The target is a volume per atom of 23.348 Å³ for AlGa2As3 (Imm2), within 0.020 Å³. To find the strain along [010] under uniaxial stress that gives it, runs with PBEsol in GPAW 26.7.0 were made. For this search, the permitted settings are 0, +1, +2 and +3 % and no others.

At 0 %, the first run gives 23.010 Å³. Because stretching a crystal usually gives it more volume, a value that is too low calls for a move toward +1 %. The run there gives 23.122 Å³.

According to a straight line through the last two runs, about +3.0 % should meet the target. The run at +3 %, the closest setting, gives 23.340 Å³. That is close enough to 23.348 Å³, so the search stops after three runs.